The aim was to find which of 9 crystals that contain molybdenum had a transverse speed of sound of 4.255 km/s, within 0.070 km/s. The transverse speed of sound was calculated with PET-OMat-S in UPET for one candidate at a time. The table below gives the volume per atom of every candidate, as known from previous calculations.

| candidate | volume per atom (Å³) |
|---|---|
| RuMoSi (half-Heusler) | 16.30 |
| TaNbMo2P4 (Imm2) | 15.24 |
| VNi4Mo (Pmmn) | 11.84 |
| SrMoGeO6 (P312) | 13.84 |
| TaW2Mo2C5 (P-6m2) | 10.69 |
| NiMoGe4 (R-3m) | 16.79 |
| ZrWMo2N4 (P-3m1) | 10.61 |
| Ti2NbMoC4 (R3m) | 10.56 |
| TaW2Mo2 (C2/m) | 16.36 |

Earlier work on crystals that contain molybdenum had shown a general tendency for a larger volume per atom to accompany a lower transverse speed of sound, and the search followed this tendency. For SrMoGeO6, the first candidate, the calculated transverse speed of sound was 2.976 km/s. As the value fell short of the target, the next candidate was Ti2NbMoC4, whose volume per atom was smaller at 10.56 Å³. The result was 5.090 km/s. A straight line through the last two results put the target at a volume per atom of about 11.86 Å³. Of the candidates left, VNi4Mo came nearest, at 11.84 Å³, and it gave 3.249 km/s. By a linear estimate from the two latest results, the target corresponds to a volume per atom of about 11.14 Å³. The closest remaining candidate, TaW2Mo2C5 at 10.69 Å³, yielded 4.233 km/s. This crystal matched the target of 4.255 km/s, and the search ended after four runs.